The search covers 13 elemental crystals. Target: a Debye temperature of 632 K, within 20 K. Each candidate is calculated in turn, with MEAM in LAMMPS 22 Jul 2025. Earlier calculations give the mean nearest-neighbour distance of each candidate:

```
candidate      mean nearest-neighbour distance (Å)
Pd (P6_3/mmc)                                2.745
Li (hcp)                                     3.108
Al (P6_3/mmc)                                2.845
Cr (bcc)                                     2.495
Zr (fcc)                                     3.205
Mg (hcp)                                     3.191
Y (hcp)                                      3.568
Si (P6_3/mmc)                                2.349
Si (diamond)                                 2.350
Cu (fcc)                                     2.555
Co (bcc)                                     2.432
Nb (bcc)                                     2.860
Ir (fcc)                                     2.715
```

The choice is guided by earlier results for elemental crystals. There, a larger mean nearest-neighbour distance usually means a lower Debye temperature.

1. Candidate one is Si (P6_3/mmc). Result: 737 K.
2. The result exceeds the target. So the search moves to a larger mean nearest-neighbour distance, picking Cr (2.495 Å). The result is 599 K.
3. Linear estimate for the mean nearest-neighbour distance: about 2.460 Å. Nearest remaining candidate: Co, at 2.432 Å. Result: 448 K.
4. The rule of thumb fails for Co. The result moved away from the target. The mean nearest-neighbour distance is only a partial guide. Since the result is below the target, we pick Si (diamond), with a smaller mean nearest-neighbour distance of 2.350 Å. Result: 641 K.

This is the crystal sought. The search ends.